## The pressure at which Cu5W (P6_322) reaches a given lattice parameter c

The question here is what pressure brings the lattice parameter c of Cu5W (P6_322) to 8.529 Å, within 0.009 Å. Runs with r2SCAN in VASP are used to find it. The settings covered by the runs are 0, 3, 6, 9 and 12 GPa. No other settings can be checked with this data.

The first run, at 0 GPa, gives 8.578 Å. At this point the value is too high. The search continues on the side given by the fact that pressure usually shortens the lattice parameters, which leads to 3 GPa and a result of 8.530 Å. This meets the target of 8.529 Å within the tolerance. The search took two runs in total.